We looked for the strain along [001] under uniaxial stress that brings the density of SrTiO3 (I4/mcm) to 4.92 g/cm³ (tolerance 0.01 g/cm³), calculating with PET-OMat-S in UPET 0.3.1. We can carry out calculations at -1.5, 0, +1.5 and +3 %, and at no other settings.

The run at −1.5 % comes out at 5.01 g/cm³. Stretching a crystal usually lowers its density, as is well established. With the value too high, the search moves to +1.5 % and obtains 4.95 g/cm³.

A straight line through the last two runs reaches the target at about +3.0 %. The nearest available setting is +3 %, which gives 4.92 g/cm³. Close enough to 4.92 g/cm³, so the search is complete.